Biaxial strain in the (0001) plane required for a given volume per atom of Mo2TeSe3 (P3m1)

For Mo2TeSe3 (P3m1), the biaxial strain in the (0001) plane is varied until the calculated volume per atom equals 20.47 Å³ within 0.04 Å³. All runs use MACE-MPA-0+D3(BJ) in MACE. Only the following settings can be evaluated: -3, -2, -1 and 0 %.

The starting point is 0 %. The result there is 21.34 Å³. The value so far is too high. Since stretching a crystal usually gives it more volume, the next run uses -1 %, which gives 21.05 Å³. From a straight line through the previous two points, the target should be reached at roughly -3.0 %. The next run, at -3 %, gives 20.47 Å³. This meets the target: at -3 %, the value is 20.47 Å³. In total, three runs were required.

The following table records all runs described above, in chronological order.

```
strain (%)  volume per atom (Å³)
0                          21.34
-1                         21.05
-3                         20.47
```